The question here is at which biaxial strain in the (001) plane the band gap of MgZnO2 (C2/m) reaches 2.80 eV, within 0.02 eV. Calculations with r2SCAN in the unnamed plane-wave code answer it. For the crystal structures, a relaxation with another method, PBEsol, was done first. Keep in mind that we can only run the calculations at -1.5, 0, +1.5 and +3 %, so the answer has to be one of those settings.

Starting at 0 %, the value is 2.95 eV.

This is above the target. With only one point it is not clear in which direction to move, so I tried +1.5 % next, which gives 2.80 eV.

That is within the tolerance, so the search stops here.